Which of 10 films with (110) faces has an ionisation energy of 5.204 eV, within 0.100 eV? I calculated the ionisation energy for one candidate at a time, using HSE06 in VASP 6.6.1. The structures used here were relaxed beforehand with r2SCAN.

Below is the band gap of each candidate, taken from earlier calculations.

| candidate | crystal structure | film | band gap (eV) |
|---|---|---|---|
| GaN(110) | rock salt | 7.5 Å | 0.25 |
| InAgSe2(110) | I-42d | 6.4 Å | 2.28 |
| GeO2(110) | rutile | 15.6 Å | 3.35 |
| LaBiTe2O(110) | P4/nmm | 8.5 Å | 0.91 |
| TiRhAs(110) | half-Heusler | 6.2 Å | 0.29 |
| InAs(110) | zinc blende | 10.8 Å | 1.26 |
| InN(110) | zinc blende | 10.6 Å | 1.06 |
| TiSnS4(110) | Imma | 5.0 Å | 1.83 |
| Mg2Si(110) | antifluorite | 9.0 Å | 1.00 |
| ScNiSb(110) | half-Heusler | 12.8 Å | 0.47 |

For films with (110) faces, earlier results show a higher ionisation energy mostly in those with a larger band gap. The search follows this.

I started with ScNiSb(110). Its ionisation energy comes out as 3.950 eV. Too low. I moved to a larger band gap with InAs(110) (1.26 eV), which gives 5.237 eV. So this crystal is the one that was wanted, and no further candidates need to be checked.